Density of Ni4SiGe3 (P2_1/m) versus biaxial strain in the (010) plane: search for a target value

The aim is to find the biaxial strain in the (010) plane at which the density of Ni4SiGe3 (P2_1/m) reaches 8.037 g/cm³, within 0.005 g/cm³. Calculations with LDA in VASP 6.6.1 are used. Calculations are available only at -0.8, 0, +0.8 and +1.6 %.

At 0 %, the first run yields 7.992 g/cm³.
The result so far is too low. The search continues on the side indicated by the fact that stretching a crystal usually lowers its density, with -0.8 % giving 8.038 g/cm³.
The result is within tolerance, which ends the search after two runs.